Screening crystals of two elements for a chosen minimum direct gap

Task: among 12 crystals of two elements, find one whose minimum direct gap is 6.7 eV, within 0.2 eV. Candidates are computed one after another. We use HSE06+D3(BJ) in the unnamed code. Before these calculations, the structures had been relaxed with PBEsol.

The following table shows the mean atomic mass for each candidate. These values are known in advance.

```
candidate	mean atomic mass (u)
Al2O3 (C2/m)	20.4
InS (Pnnm)	73.4
InSe (Pnnm)	96.9
Al2O3 (R-3)	20.4
Al2O3 (R3m)	20.4
Cu2O (Pn-3m)	47.7
AlN (NiAs type)	20.5
Ag2O (Pn-3m)	77.2
TeO3 (R-3c)	43.9
AlN (rock salt)	20.5
Ga2O3 (C2/m)	37.5
AlN (zinc blende)	20.5
```

For crystals of two elements, mean atomic masses and minimum direct gaps mostly move in opposite directions in earlier results. So a higher mean atomic mass points to a smaller minimum direct gap. The choice follows this rule. InSe is calculated first. Its minimum direct gap is 1.7 eV. The result lies below the target. So we move to a lower mean atomic mass. TeO3, with 43.9 u, gives 2.8 eV. This is too low. So a crystal with a lower mean atomic mass comes next. That is Al2O3 (C2/m), with a mean atomic mass of 20.4 u. It gives 6.8 eV. This crystal meets the target of 6.7 eV. The search stops here.